# Which biaxial strain in the (111) plane gives Ca3SbN (Pm-3m) the wanted volume per atom

At which biaxial strain in the (111) plane does the volume per atom of Ca3SbN (Pm-3m) reach 21.72 Å³, within 0.05 Å³? We answer this with PBE+D4 calculations in CP2K 2026.2. Our setup supports runs at -3, -2, -1 and 0 % only.

At -2 %, the first calculation yields 22.04 Å³.

The current result is too high, and stretching a crystal usually gives it more volume. The next run therefore uses -3 % and yields 21.69 Å³.

This value falls within the tolerance, and the search concludes.

Interpolating between the runs puts exactly 21.72 Å³ at about -2.91 %.